Which of 11 sheets that contain bromine has an ionisation energy of 6.56 eV, to within 0.08 eV? The ionisation energy is obtained candidate by candidate from r2SCAN+rVV10 calculations in VASP. The geometries used here come from an earlier relaxation with PBE+D3(BJ). Earlier calculations give the band gap of each candidate, as listed in the following table.

```
candidate                    form  band gap (eV)
SbBrO                    2 layers            1.9
TiIrBr6              single layer            0.6
NbIBrO                   2 layers            1.1
ZrBrN      turned 180°, Br over N            1.8
Sb2S2IBr             single layer            2.1
InBrO                    2 layers            2.8
BiSbBr6                  3 layers            2.7
CdHgBr4              single layer            2.6
TiBr3                single layer            0.5
HfBrN                    3 layers            2.2
YBr3                     3 layers            4.2
```

Earlier results for sheets that contain bromine show that those with a larger band gap mostly have a higher ionisation energy. This trend guides the choice of candidates.

1. For the first candidate, SbBrO, the calculation gives 6.90 eV.
2. A result above the target calls for a crystal with a smaller band gap. The next candidate, ZrBrN (1.8 eV), gives 6.51 eV.

This crystal thus meets the target of 6.56 eV within the tolerance and ends the search after two runs.